Volume per atom of Ga3InSe2S2 (P3m1) as a function of strain along [1-100] under uniaxial stress

For Ga3InSe2S2 (P3m1), the volume per atom depends on the strain along [1-100] under uniaxial stress. This search finds the strain along [1-100] under uniaxial stress that gives a volume per atom of 22.92 Å³, within 0.03 Å³. The calculations are done with LDA in SIESTA 5.4.2. The available settings are limited to -3, -1.5, 0, +1.5 and +3 %.

At 0 %, the first run gives 23.09 Å³.

The current value is too high. It is known that stretching a crystal usually gives it more volume. The search therefore moves to −1.5 %, which gives 22.92 Å³. This value lies within the tolerance. The search is complete after two runs.